### Search over biaxial strain in the (001) plane for a target effective hole mass in In2SeS (Pmn2_1)

This search fixes the biaxial strain in the (001) plane for which In2SeS (Pmn2_1) reaches an effective hole mass of 0.56 mₑ, give or take 0.01 mₑ. Calculations: PBE, VASP 6.6.1. We can run the calculations only at -1.6, -0.8, 0, +0.8 and +1.6 %.

We begin with 0 %, which yields 0.65 mₑ.
That is too high, and one run does not show which way to go. A second run at −0.8 % gives 0.62 mₑ.
A straight line through the last two runs reaches the target at about −2.40 %. The nearest available setting is −1.6 %, and it gives 0.56 mₑ.
The result falls within the tolerance, and the search ends.